Among 8 crystals with the rutile structure, one with a heat capacity at 300 K of 14.16 J/(K·mol of atoms) within 0.07 J/(K·mol of atoms) is sought. PBEsol calculations in Quantum ESPRESSO, one candidate at a time. Known volumes per atom of the candidates, taken from earlier calculations, are listed below.

| candidate | volume per atom (Å³) |
|---|---|
| HfO2 | 12.398 |
| RuO2 | 10.294 |
| SnO2 | 12.241 |
| ZnF2 | 11.585 |
| GeO2 | 9.394 |
| OsO2 | 10.552 |
| IrO2 | 10.554 |
| SiO2 | 7.865 |

The search is guided by earlier results for crystals with the rutile structure: where the volume per atom is larger, the heat capacity at 300 K is mostly higher as well. ZnF2 first. Its heat capacity at 300 K comes out as 21.84 J/(K·mol of atoms). The value is above the target, so the next candidate has a smaller volume per atom. This is SiO2 (7.865 Å³), which gives 14.18 J/(K·mol of atoms). Match found after two runs: this crystal meets 14.16 J/(K·mol of atoms) within tolerance.